One candidate at a time, PET-MAD-S 1.6 calculations in UPET give the Young's modulus of 13 crystals that contain hafnium, until one reaches 393.0 GPa within 10.0 GPa. Earlier calculations give the volume per atom of each candidate:

| candidate | structure | volume per atom (Å³) |
|---|---|---|
| Na2Hf3Cl8 | R3m | 23.3 |
| HfTa3C4 | Pm-3m | 11.4 |
| Hf3WSi2 | C2 | 17.2 |
| ZrHfNb2N4 | Pmm2 | 11.2 |
| Hf3TiAl2C2 | P3m1 | 15.8 |
| Hf4SiC3 | P6_3/mmc | 14.0 |
| ZrHfN2 | P-6m2 | 11.8 |
| HfZnCu2Se4 | I-42m | 22.8 |
| Zr2Hf2NbC3N2 | Imm2 | 12.1 |
| HfTiZn2Cu4Se8 | C2 | 22.4 |
| ScHfV2W2 | Imm2 | 17.4 |
| Zr5HfN8 | R-3m | 13.5 |
| ZrHfW2Mo2 | Imm2 | 18.2 |

Previous work on crystals that contain hafnium shows that their volumes per atom and Young's moduli mostly move in opposite directions, which guides the selection.

We begin with Hf4SiC3. Its Young's modulus comes out as 300.0 GPa. Too low. The next candidate should have a smaller volume per atom, so we take ZrHfNb2N4 (11.2 Å³). Its result is 427.8 GPa. Based on a straight line through the last two values, the target lies at a volume per atom of approximately 12.0 Å³. The closest candidate not yet calculated is Zr2Hf2NbC3N2, at 12.1 Å³, and its result is 390.3 GPa. With a value this close to the target of 393.0 GPa, this crystal is the answer, found after three runs.